The aim is to find, among 10 crystals that contain indium, one with a formation energy of -1.138 eV/atom to within 0.030 eV/atom. I compute the formation energy for one candidate at a time using PET-OMat-S+D3(BJ) in UPET. The mean atomic mass is already known for every candidate and is listed below.

```
candidate,structure,mean atomic mass (u)
GaIn3Se2S2,Pm,79.5
Ga6In6Te5SeS6,P31m,84.0
InAgAsI,R3m,106.1
InAlN2,R-3m,42.5
ScAl2InN4,P3m1,33.7
Sc2AlIn2N5,Cm,41.7
AlGaInSbAs2,Pm,80.5
In3AsP2,Pmm2,80.2
In5CuSe4S4,Cmm2,77.3
Al3Ga2InSe4S2,Cm,59.6
```

Since earlier results for crystals that contain indium mostly pair a higher mean atomic mass with a higher formation energy, I use the mean atomic mass to pick which candidate to try. The first candidate is Ga6In6Te5SeS6, for which I obtain -0.400 eV/atom. Since the value is too high, the next candidate should have a lower mean atomic mass. I take ScAl2InN4 (33.7 u), which yields -1.134 eV/atom. This crystal matches the target of -1.138 eV/atom within the tolerance, so it is the one I was looking for. The search took two runs.